Among 11 crystals that contain hafnium, the aim is to find a crystal with a degree of spin polarisation near the Fermi level of 16.6 %, within 4.0 %. The calculations use LDA in VASP 6.6.1 and treat one candidate at a time.

For every candidate, the mean atomic mass is known in advance. The values are as follows.

```
candidate,mean atomic mass (u)
Sr2HfFeO6 (Fm-3m),50.6
Hf2NbCr2N5 (R3m),62.4
HfTaCrN3 (P3m1),75.6
HfTiFe2O6 (R3),43.4
HfTiVO6 (P3m1),41.5
HfCoF6 (Fm-3m),43.9
SrHfFe2O6 (P4/mmm),47.4
Sr2HfRuO6 (I4/m),55.1
HfVO4 (I-4m2),48.9
HfVO4 (P-4m2),48.9
HfTi2CrN4 (P2/m),47.8
```

Since earlier results for crystals that contain hafnium show that those with a higher mean atomic mass mostly have a lower degree of spin polarisation near the Fermi level, the mean atomic mass of each candidate offered a guide to where its degree of spin polarisation near the Fermi level would lie.

For the first candidate, Sr2HfFeO6, the calculated degree of spin polarisation near the Fermi level is 100.0 %.

This is too high, so a crystal with a higher mean atomic mass is next: Hf2NbCr2N5, whose mean atomic mass is 62.4 u. It gives 14.2 %.

This is the crystal sought, since its result meets the target of 16.6 %.